## Data on BiSbTe2 (P3m1): biaxial strain in the (0001) plane and the resulting maximum zone-centre phonon frequency without LO shift

At which biaxial strain in the (0001) plane does the maximum zone-centre phonon frequency without LO shift of BiSbTe2 (P3m1) come to 170.9 cm⁻¹, within 0.5 cm⁻¹? Calculations with MACE-MPA-0+D3(BJ) in MACE 0.3.16 are used to answer this. Calculations are available only at the following settings: -3.6, -2.4, -1.2 and 0 %.

The search begins at -3.6 %, which gives 177.1 cm⁻¹.

The search proceeds to -1.2 % and obtains 170.9 cm⁻¹. This follows from the first run, made at the edge of the range, having returned too high a value, which left only one side to explore.

The search ends at -1.2 %, where the value of 170.9 cm⁻¹ meets the target of 170.9 cm⁻¹.